Take 16 films that contain chromium. We're looking for a maximum atomic spin moment of 2.19 μB, to within 0.05 μB. We compute one candidate at a time, with PBE in Quantum ESPRESSO 7.5. Earlier calculations gave the mean nearest-neighbour distance for every candidate. The table lists them.

\begin{tabular}{lrrr}
\hline
candidate & crystal structure & film & mean nearest-neighbour distance (Å) \\
\hline
TaCrO4(100) & Cmmm & 13.0 Å & 1.924 \\
Cr3Se4(001) & C2/m & 17.2 Å & 2.493 \\
Ti2CrN3(010) & Immm & 6.3 Å & 2.047 \\
TiCrSe2(10-10) & P-3m1 & 6.4 Å & 2.546 \\
Cr2SbAs(010) & – & 7 Å, Sb at the surface & 2.518 \\
CrSb(10-10) & NiAs type & 10.4 Å & 2.729 \\
TiCrN2(110) & P4/mmm & 8.4 Å & 2.041 \\
Rb2KCrF6(110) & Fm-3m & 12.7 Å & 2.182 \\
ZrTiCrN3(010) & Imm2 & 4.4 Å & 2.093 \\
NbCrO4(110) & I4\_1md & 4.7 Å & 1.868 \\
VCrO4(110) & Cmcm & 13.9 Å & 1.747 \\
Mn3CrB4(001) & – & 8 Å, Cr at the surface & 1.935 \\
CrAgS2(11-20) & R3m & 7.1 Å & 2.342 \\
CrTe(001) & rock salt & 17.2 Å & 2.825 \\
NaCrSeS(11-20) & R3m & 5.5 Å & 2.486 \\
ZrCrRu2(110) & P4/mmm & 4.5 Å & 2.530 \\
\hline
\end{tabular}

Here is a useful trend. Among films that contain chromium, when the mean nearest-neighbour distance is larger, the maximum atomic spin moment is mostly larger too. Earlier results show this. We follow it. Let's begin with CrTe(001). We get 3.80 μB. The value is too high, so we move to a smaller mean nearest-neighbour distance. We take VCrO4(110) (1.747 Å) and get 2.16 μB. So this is the crystal we were looking for.